Calculations with PBEsol in GPAW are used to locate the biaxial strain in the (110) plane at which Si (diamond) has a volume per atom of 19.47 Å³, within 0.08 Å³. Calculations are available only at -3, -1.5, 0, +1.5 and +3 %.

The first run, at 0 %, gives 20.13 Å³. So far the value is too high. It is known that stretching a crystal usually gives it more volume. The next run accordingly used -3 % and obtained 19.31 Å³. Since the results at -3 % and 0 % bracket the target, -1.5 % is chosen next. The value there is 19.70 Å³. Between -3 % and -1.5 % no further setting is available, and neither of their results lies within the tolerance of the target value. The target, 19.47 Å³, would be reached at about -2.4 % on a straight line between them. The closest result is that of -3 %, 19.31 Å³.